The goal is a mean nearest-neighbour distance of 3.01 Å, with a tolerance of 0.02 Å. We go through 13 crystals that contain tellurium one at a time and calculate the mean nearest-neighbour distance with rev-vdW-DF2 in VASP. We already know the mean atomic mass of each candidate. The values follow.

```
candidate,structure,mean atomic mass (u)
TaTe2,C2/m,145
NbWTe2Se2,P-6m2,115
Ge2Bi3SbTe8,Pm,137
SnTe,NiAs type,123
Bi2TeSeS,C2/m,131
ScGeSbTe3Se,Pm,100
Sn2Te2C,I4/mmm,101
TiSnTe2Se2,P3m1,97
GeTe,NiAs type,100
GeBi2Te3Se,R3m,136
Zr3Te2Se4,P-3m1,94
SiTe3O,Cm,85
FeCuTeSe,Pmm2,81
```

The search draws on earlier results for crystals that contain tellurium, which show that a higher mean atomic mass mostly comes with a larger mean nearest-neighbour distance.

The first candidate is ScGeSbTe3Se, with a mean nearest-neighbour distance of 2.83 Å. The result lies below the target. We move to a higher mean atomic mass and take NbWTe2Se2 (115 u), which yields 2.67 Å. With NbWTe2Se2, the result moves the wrong way despite the rule of thumb. Other factors besides the mean atomic mass matter, and the search goes on. To bring the result up toward the target, we choose a higher mean atomic mass: Ge2Bi3SbTe8 with 137 u, giving 3.02 Å. That identifies the crystal in question, which ends the search after three runs.